Our task is to find the strain along [001] under uniaxial stress that brings the density of TaAl (P4/mmm) to 10.582 g/cm³, within 0.007 g/cm³. Each trial is a calculation with PBEsol, run in VASP. Only a fixed set of settings can be run: -1, 0, +1 and +2 %.

The first run, at 0 %, gives 10.534 g/cm³. Here the result is too low. Since stretching a crystal usually lowers its density, we can tell where to look rather than guess. The next run uses −1 %, and it yields 10.579 g/cm³. The result lies within the tolerance, so no further runs are needed.